Using optB88-vdW in CP2K, we calculate the effective electron mass of 12 crystals that contain sulfur one at a time until one reaches 0.736 mₑ, within 0.010 mₑ. Before these calculations, the structures were relaxed with r2SCAN+D3(BJ), which is not the method used for the values themselves. Earlier calculations provide the band gap for each of the candidates, which we collect in the table below.

```
candidate  structure  band gap (eV)
ZrHfSn2S8         Pm          0.970
HfS2       CdI2 type          1.120
W3Se2S4           Cm          0.989
W3MoTe2S6         Pm          0.661
HfSnS4         P-3m1          1.079
Sb2S2O          C2/m          1.183
W2TeSe2S          Cm          0.831
WMo3Se2S6       Imm2          0.693
HfSn2SeS5       P3m1          0.726
Zr2HfS6        P-3m1          0.904
Zr2PtSnS8       C2/m          0.696
VReMo2S8        Imm2          0.555
```

To decide which candidate to try, we rely on earlier results for crystals that contain sulfur, in which those with a larger band gap mostly have a smaller effective electron mass.

1. The first candidate is W3MoTe2S6, whose effective electron mass comes out at 0.663 mₑ.
2. As this falls short, the next choice is VReMo2S8, whose band gap of 0.555 eV is smaller, and its result is 0.742 mₑ.

This is the crystal we were looking for, so the search ends here after two runs.